Which of 11 crystals of space group P4/nmm comes to a minimum direct gap of 5.8 eV, within 0.1 eV, was determined through successive r2SCAN calculations in VASP 6.6.1, one candidate per run.

The table below lists the candidates together with their formation energy, taken from earlier calculations.

```
candidate    formation energy (eV/atom)
Na2InH4ClO4                       -1.47
YOF                               -4.25
MnPbSbF                           -1.03
CaLiSb                            -1.08
MgCuP                             -0.49
CaHfN2                            -1.69
KSrZrNbO6                         -3.21
NaSrP                             -0.78
KLaHfO4                           -3.43
BaCdSbF                           -2.04
BaMnSbF                           -2.10
```

Among crystals of space group P4/nmm, a higher formation energy has in earlier results mostly gone with a smaller minimum direct gap, which served as a guide in choosing the next candidate.

1. The first candidate is KLaHfO4, whose minimum direct gap comes out as 4.0 eV.
2. Too low a value calls for a lower formation energy, so YOF, with -4.25 eV/atom, follows and gives 5.8 eV.

This crystal is therefore the one that was sought, and the search ended there.